At which biaxial strain in the (111) plane does the Drude plasma energy of ScS (rock salt) reach 6.732 eV, within 0.020 eV? PBE calculations in SIESTA answer this. Geometries come from an earlier relaxation with PBEsol. Runs can be done only at 0, +1, +2 and +3 %.

A first calculation at 0 % yields 6.840 eV. The first run used an end setting of the range and its result was too high, so only settings on one side remain. The next is +2 %, which gives 6.618 eV. A straight line through the last two runs reaches the target near +1.0 %. The nearest available setting is +1 %, which gives 6.722 eV. The result is close enough to 6.732 eV, and the search ends here.